A screen of crystals that contain aluminium for a desired formation energy

This section seeks, among 9 crystals that contain aluminium, a crystal whose formation energy equals −0.45 eV/atom to within 0.07 eV/atom, with each candidate calculated in turn using r2SCAN+rVV10 as implemented in the unnamed code. The volume per atom of each candidate, known from earlier calculations, is listed in the following table.

\begin{tabular}{lrr}
\hline
candidate & structure & volume per atom (Å³) \\
\hline
Al2CoCu & P4/mmm & 11.979 \\
AlCuPd2 & P4/mmm & 13.438 \\
AlB5Sb2N4 & P3m1 & 12.305 \\
AlGa6InSb6As2 & Imm2 & 27.839 \\
Al3SbAsP & Imm2 & 23.893 \\
AlGa5P6 & R3 & 20.155 \\
AlB3N4 & Imm2 & 9.865 \\
Sc4AlN5 & Immm & 10.752 \\
AlGa2InO6 & R3 & 10.010 \\
\hline
\end{tabular}

The choice of candidates is guided by earlier results for crystals that contain aluminium, in which the formation energy is mostly higher where the volume per atom is larger.

The search opens with AlGa2InO6, for which the formation energy comes to −2.35 eV/atom.

Because the value is below the target, AlGa6InSb6As2 is tried next, since its volume per atom of 27.839 Å³ is larger. It returns −0.21 eV/atom.

A linear estimate from the two latest results gives a volume per atom of about 25.839 Å³ for the target, and Al3SbAsP, which at 23.893 Å³ comes nearest among the remaining crystals, gives −0.48 eV/atom.

The calculation for Al3SbAsP gives −0.48 eV/atom, close enough to −0.45 eV/atom, and the search therefore stops after three runs.